**Target band gap of ZrS2 (CdI2 type): scan over biaxial strain in the (0001) plane**

Calculations with PBE+D3(BJ) in VASP 6.6.1 were run for ZrS2 (CdI2 type) to find the biaxial strain in the (0001) plane giving a band gap of 0.52 eV, within 0.01 eV. Runs were limited to -2.25, -1.5, -0.75 and 0 %, and the answer was sought among these settings only.

Starting at 0 %, the calculation returned 0.65 eV. The opening run sat at one end of the range of settings, and its result was too high. That left settings on one side only, and the run at −1.5 % that followed gave 0.56 eV. A straight line through the last two runs reached the target at about −2.17 %. The nearest available setting was −2.25 %, which gave 0.51 eV. This met the requirement, and no further runs were made.